In this exercise we ask at which pressure the lattice parameter a of Mg2Cd4Se3S3 (P3m1) reaches 4.0789 Å, within 0.0080 Å. We answer the question with PET-MAD-S 1.6 calculations in UPET. Keep in mind that runs are available only at 0, 2, 4, 6 and 8 GPa, so the answer has to be one of these values.

At 2 GPa, where we start, the calculation gives 4.1575 Å. Our current result is too high, and we know that pressure usually shortens the lattice parameters. This tells us which side of the range to search, and the next run, with 4 GPa, gives 4.1150 Å. A straight line through the last two runs reaches the target at about 5.7 GPa. The nearest available setting is 6 GPa, and it gives 4.0772 Å. The result is within the accepted tolerance, so we can stop.